## The pressure that gives N (C2/c) a chosen band gap

The aim is to find the pressure at which the band gap of N (C2/c) reaches 9.599 eV, within 0.060 eV. Calculations with HISS in the unnamed plane-wave code answer this. The geometries used here come from an earlier relaxation with rVV10. Calculations could be carried out at 0, 2, 4, 6 and 8 GPa and at no other settings.

We begin at 0 GPa. The result is 10.749 eV. Since the first setting lies at one end of the range, a result that is too high leaves only one side open. The search moves to 4 GPa. This run gives 9.970 eV. Fitting a straight line to the last two runs points to about 5.9 GPa. We take 6 GPa as the nearest option. The result is 9.759 eV. A linear estimate from the last two points puts the target near 7.5 GPa. We run at 8 GPa, the closest setting available. The result is 9.580 eV. The tolerance is met, and the search stops after four runs.

Each run mentioned so far appears in the table below. Rows follow the order in which the runs were made.

```
pressure (GPa)  band gap (eV)
0                      10.749
4                       9.970
6                       9.759
8                       9.580
```